One candidate at a time, LDA+SOC calculations in FLEUR MaX-R8.1 give the density of states near the Fermi level of 10 crystals of two elements, until one reaches 0.263 states/eV per atom within 0.020 states/eV per atom. Before these calculations, the crystal structures had been relaxed with PBEsol. The mean atomic mass of each candidate is already known and listed below.

| candidate | structure | mean atomic mass (u) |
|---|---|---|
| InCu | R-3m | 89 |
| Cu3Sn | P6_3/mmc | 77 |
| MoSi2 | I4/mmm | 51 |
| LuCd | CsCl type | 144 |
| RhBi | NiAs type | 156 |
| HgPb | WC type | 204 |
| TaSi2 | I4/mmm | 79 |
| TaW2 | I4/mmm | 183 |
| TiW2 | CdI2 type | 139 |
| CdPb | WC type | 160 |

Within crystals of two elements, earlier results link a higher mean atomic mass to a higher density of states near the Fermi level in most cases. This points the search to the next candidate.

The calculation for TaW2, the first candidate, gives 0.407 states/eV per atom. The last value is too high. A lower mean atomic mass points to RhBi, at 156 u, which gives 0.641 states/eV per atom. Against the rule of thumb, RhBi lies further from the target. Other factors than the mean atomic mass play a part, and we go on. Since the value exceeds the target, InCu follows, with a lower mean atomic mass of 89 u. It yields 0.357 states/eV per atom. Based on a straight line through the last two values, the target lies at a mean atomic mass of approximately 67 u. The closest candidate not yet calculated is Cu3Sn, at 77 u, and its result is 0.256 states/eV per atom. With a value this close to the target of 0.263 states/eV per atom, this crystal is the answer, found after four runs.